Finding the pressure that gives TiSnS4 (P3m1) a chosen volume per atom

Which pressure gives TiSnS4 (P3m1) a volume per atom of 19.654 Å³, within 0.050 Å³? Runs with PBE+D3(BJ) in VASP settle it. The search is limited to 0, 0.5, 1, 1.5 and 2 GPa, as runs at other settings are not possible.

A run at 1 GPa yields 20.091 Å³. The value so far is too high. Since pressure lowers the volume per atom, the next setting is 1.5 GPa. It gives 19.869 Å³. A straight line through the two latest runs points to about 1.98 GPa. The run at 2 GPa, closest to it, gives 19.655 Å³. This meets the target of 19.654 Å³ within the tolerance, and the search ends after three runs.

The table below lists all runs in the order they were made.

| pressure (GPa) | volume per atom (Å³) |
|---|---|
| 1 | 20.091 |
| 1.5 | 19.869 |
| 2 | 19.655 |